The task is to find which of 11 crystals of space group R-3m has an effective hole mass of 0.339 mₑ, within 0.020 mₑ. The effective hole mass is calculated for one candidate at a time, with PBE in FLEUR. The geometries were taken from an earlier relaxation with PBEsol, a method different from the one used here. From earlier calculations, the minimum direct gap of each candidate is already known, and the values are listed below.

```
candidate  minimum direct gap (eV)
SrMgF4                       6.461
CaSnS2                       1.220
Li5BrCl4                     5.282
CaZnO2                       3.188
CaGeS2                       1.596
MgPbS2                       1.419
Ag2HCl                       0.315
KInS2                        2.251
LiGaS2                       1.603
HfTiO4                       1.847
KLuS2                        3.085
```

For crystals of space group R-3m, earlier results indicate that the minimum direct gap and the effective hole mass mostly rise together, with a larger minimum direct gap going with a larger effective hole mass. We let this guide the search.

The search starts with HfTiO4, for which the result is 0.635 mₑ. That is too high, so the next candidate should have a smaller minimum direct gap: CaSnS2, with 1.220 eV, which gives 0.299 mₑ. A straight line through the last two results puts the target at a minimum direct gap of about 1.295 eV. Of the candidates left, MgPbS2 comes nearest with 1.419 eV, and it gives 0.337 mₑ. This is the crystal we were looking for, so the search ends here after three runs.